We search 13 crystals that contain aluminium for a maximum zone-centre phonon frequency without LO shift of 311.12 cm⁻¹, within 20.00 cm⁻¹. Each candidate is calculated in turn with vdW-DF-cx in SIESTA.

For each candidate, the volume per atom from earlier calculations is shown in the table.

```
candidate           volume per atom (Å³)
AlAuBrN (R3m)                     20.032
LiHfAlPd (F-43m)                  15.622
ScAlIn2N4 (Cmmm)                  11.505
AlAgPCl (R3m)                     19.393
NbAlO4 (P2_12_12)                 10.248
AlGa2Sb3 (Imm2)                   29.674
CaAl2 (P6/mmm)                    22.194
AlCdSbSe (R3m)                    29.203
Al3CuP2Te2 (P-4m2)                24.176
AlSiPbH (P3m1)                    18.626
AlInAs2 (R3m)                     26.149
KAlNCl (R3m)                      25.927
YAlO3 (P3m1)                      11.729
```

For crystals that contain aluminium, a larger volume per atom mostly goes with a lower maximum zone-centre phonon frequency without LO shift. The choice of candidate follows this.

We start with AlCdSbSe, which gives 337.65 cm⁻¹. The value is above the target, so we pick a larger volume per atom. AlGa2Sb3 has 29.674 Å³ and gives 313.97 cm⁻¹. This is the crystal sought. The search ends after two runs.